### Search over biaxial strain in the (0001) plane for a target mean nearest-neighbour distance of Mo2Se3S (P3m1)

Runs with LDA in SIESTA 5.4.2 were carried out on Mo2Se3S (P3m1) to find the biaxial strain in the (0001) plane that gives a mean nearest-neighbour distance of 2.4726 Å, within 0.0010 Å. For this question, results can be obtained at -1, 0, +1 and +2 % only.

A first run was made at 0 %, giving 2.4789 Å. The value obtained so far is too high. Since stretching a crystal usually moves its atoms apart, the next run is made with -1 %, which gives 2.4726 Å. This agrees with the target of 2.4726 Å within the tolerance. The search is therefore completed, after two runs.